## Searching among crystals of space group R-3m that contain oxygen for a given band gap

Calculations with PBE0@PBE in GPAW 26.7.0 are used to find which of 12 crystals of space group R-3m that contain oxygen has a band gap of 5.166 eV, within 0.200 eV. They are made for one candidate at a time. The structures used here are not relaxed with the present method but had been relaxed earlier with PBEsol. The following table lists the known mean atomic mass of every candidate.

```
candidate   mean atomic mass (u)
Ca3P2O8                     23.9
MgGeO2                      32.2
K2Sn2O3                     51.9
ZrHfO4                      55.6
LiLuO2                      53.5
NaTlO2                      64.8
RbNaI2O8                    40.9
LiGaO2                      27.2
Zn2Al3GaO8                  29.2
Mg2Pt3O8                    58.6
KNaI2O8                     37.0
LiAlO2                      16.5
```

Within crystals of space group R-3m that contain oxygen, earlier results show a higher mean atomic mass mostly paired with a smaller band gap, and this is what guides the choice here.

For Ca3P2O8, the first candidate, the calculation gives a band gap of 8.364 eV.

This is too high, so the next candidate should have a higher mean atomic mass: RbNaI2O8, with a mean atomic mass of 40.9 u. It gives 5.143 eV.

This crystal satisfies the search, which ends here after two runs.